# HfSnO4 (Cmmm): finding the biaxial strain in the (001) plane that gives a chosen density

For HfSnO4 (Cmmm), the density depends on the biaxial strain in the (001) plane. Runs with PBE in GPAW are used to find where it equals 7.689 g/cm³, within 0.010 g/cm³. Runs are possible at 0, +0.8, +1.6 and +2.4 % and at no other setting.

The first run, at +2.4 %, gives 7.600 g/cm³. The value so far is too low. It is known that stretching a crystal usually lowers its density. The next setting is therefore +0.8 %, on the side this points to. It gives 7.774 g/cm³. By a linear estimate, the target lies at about +1.58 %. The closest setting we can use is +1.6 %, which gives 7.687 g/cm³. The tolerance is satisfied. The search therefore ends.